The question here is which of 16 crystals of two elements has a density of 6.2 g/cm³, to within 0.3 g/cm³. We calculate the density for one candidate at a time with SevenNet-l3i5 in SevenNet.

For every candidate, the mean atomic mass is known in advance and is listed below.

```
candidate    structure  mean atomic mass (u)
Al2O3            P-4m2                    20
Sc2Se3            Pnma                    65
MgRh         CsCl type                    64
VZn3        Cu3Au type                    62
Co2Ru        CdI2 type                    73
GeO2              Pbcn                    35
FeRu              C2/m                    78
NiSn         CsCl type                    89
SiGe              P3m1                    50
AlIn              R-3m                    71
ScCu2           I4/mmm                    57
MgO           wurtzite                    20
CaZn5           P6/mmm                    61
TcO2            P2_1/c                    43
MgZn2      cubic Laves                    52
ScCd3         P6_3/mmc                    96
```

In earlier work on crystals of two elements, the density has generally been higher where the mean atomic mass is higher, so we pick candidates with that in mind. A first calculation, for NiSn, yields a density of 8.9 g/cm³. This is above the target, so we move to a crystal with a lower mean atomic mass, namely VZn3 (62 u), which gives 7.3 g/cm³. From a straight line through the last two results, the mean atomic mass we want is about 43 u. The nearest remaining candidate is TcO2 (43 u), giving 6.6 g/cm³. The last two results, taken on a straight line, reach the target at a mean atomic mass of approximately 32 u. The candidate closest to this value is GeO2 (35 u), for which the result is 6.1 g/cm³. That makes this the crystal we were after, and the search is complete.